## Search among crystals of three elements for a target maximum zone-centre phonon frequency without LO shift

Among 11 crystals of three elements, a crystal with a maximum zone-centre phonon frequency without LO shift of 402.5 cm⁻¹, within 20.0 cm⁻¹, is sought. Calculations with PET-OMat-S in UPET 0.3.1 are carried out for one candidate after another. The following table gives the known mean atomic mass of each candidate.

```
candidate,structure,mean atomic mass (u)
CaHfAu10,P6/mmm,182
SnTeO4,Cmmm,52
Al4PN3,P3m1,23
AuPdBi8,C222,198
MgZnSe2,R-3m,62
AlCu2Se2,I4/mmm,62
RbBiTe2,R-3m,137
Mg10ZnPb,P-62m,43
Cu2SnSb,P-6m2,92
Al5FeCu4,P4/mmm,44
Ru4Ge3Sn,R3,93
```

A trend known from earlier results for crystals of three elements was used: a higher mean atomic mass mostly goes with a lower maximum zone-centre phonon frequency without LO shift.

First, AlCu2Se2 is calculated, giving a maximum zone-centre phonon frequency without LO shift of 186.0 cm⁻¹.

A crystal with a lower mean atomic mass is required, as the last value is too low. Al4PN3, whose mean atomic mass is 23 u, yields 739.6 cm⁻¹.

The straight line through the two latest results indicates a mean atomic mass of about 47 u. Among those left, Al5FeCu4, at 44 u, is nearest. It yields 401.2 cm⁻¹.

The target of 402.5 cm⁻¹ is matched within the tolerance by this crystal, and the search was closed after three runs.